At which share of O replaced by S does the lattice parameter c of BPO4 (I-4) come to 6.712 Å, within 0.070 Å? This was determined from MACE-MPA-0 calculations in MACE 0.3.16. Within this study, runs can be made at 0, 25, 50, 75 and 100 % and at no other setting.

We started at 25 %, which gives 7.186 Å. To establish a direction after this too-high value, we calculated at 50 %, obtaining 7.687 Å. At 0 %, the setting closest to the linear estimate of 1 %, the result is 6.673 Å. The result agrees with the target of 6.712 Å within the tolerance, so the search stopped here.